Biaxial strain in the (10-10) plane as a control on the minimum direct gap of AlGaO3 (R3c)

The aim here is to find the biaxial strain in the (10-10) plane at which AlGaO3 (R3c) attains a minimum direct gap of 6.234 eV, to within 0.020 eV. The minimum direct gap is computed with PBE0@PBE in GPAW 26.7.0. The structures used here had previously been relaxed with PBEsol. Calculations are available only at the following settings: -1.5, -0.75, 0, +0.75 and +1.5 %.

Starting at 0 %, the result is 6.509 eV.

The value is too high, but with only one point the direction is unclear. A run at +0.75 % gives 6.374 eV.

From a linear estimate based on the last two runs, the target should lie near +1.53 %. A run at the nearest available setting, +1.5 %, gives 6.232 eV.

With the result now inside the tolerance, the search ends. It required three runs in all.

The following table summarizes each of the runs described above, in order of execution.

```
strain (%)  minimum direct gap (eV)
0                             6.509
0.75                          6.374
1.5                           6.232
```